Goal of this search: a minimum direct gap of 1.15 eV for CsRbSiI5Br (Imm2), with a tolerance of 0.04 eV. The setting varied is thickness of a film with (010) faces. Calculations use MS2 in GPAW 26.7.0. Each crystal structure was first relaxed with PBEsol, then used in these calculations. Only a limited set of settings is available. It consists of 4, 7.9, 11.9 and 15.9 Å.

We start at 11.9 Å. The result is 0.80 eV. The result is too low. One run says nothing about direction. So 15.9 Å is tried. The result is 0.77 eV. The result moved away from the target. Next is 4 Å, on the other side. It gives 1.49 eV. Results at 4 Å and 11.9 Å bracket the target. We try 7.9 Å, which lies between them, and get 1.15 eV. This is within the tolerance. The search ends.